Selecting from crystals of four elements by target shear modulus

Among 9 crystals of four elements, the task is to find a crystal whose shear modulus is 66.51 GPa to within 4.00 GPa. The shear modulus is calculated with MACE-MPA-0, in MACE, candidate by candidate.

The table sets out the volume per atom of every candidate, as known from earlier calculations.

| candidate | structure | volume per atom (Å³) |
|---|---|---|
| TiTaSiC | P4/mmm | 13.62 |
| Sr3HfTa2O9 | Cmmm | 13.66 |
| Cs2AuSbI6 | P4/mmm | 45.37 |
| ZnCdHgTe3 | P3m1 | 34.52 |
| EuZnCdP2 | P3m1 | 21.73 |
| Li2GaInO4 | C2/m | 10.32 |
| VCrWN3 | P3m1 | 9.03 |
| Cs2TaNbO6 | Fm-3m | 14.44 |
| Si2Ge3Sn2C | Pmm2 | 21.59 |

The choice is guided by earlier results for crystals of four elements: where the volume per atom is larger, the shear modulus is mostly lower.

Candidate one is ZnCdHgTe3: 14.29 GPa. Too low, so the search moves to a smaller volume per atom and takes EuZnCdP2, with 21.73 Å³. The result is 30.56 GPa. As the value is below the target, Li2GaInO4 is chosen next for its smaller volume per atom of 10.32 Å³. It yields 55.37 GPa. The last result is too low, so a crystal with a smaller volume per atom comes next: VCrWN3, at 9.03 Å³. It gives 127.03 GPa. Search closed without a match. On the results so far and the rule guiding the search, the wanted crystal should have a volume per atom between 9.03 Å³ and 10.32 Å³, but none of the untried candidates falls within that range. The nearest result was that of Li2GaInO4, at 55.37 GPa.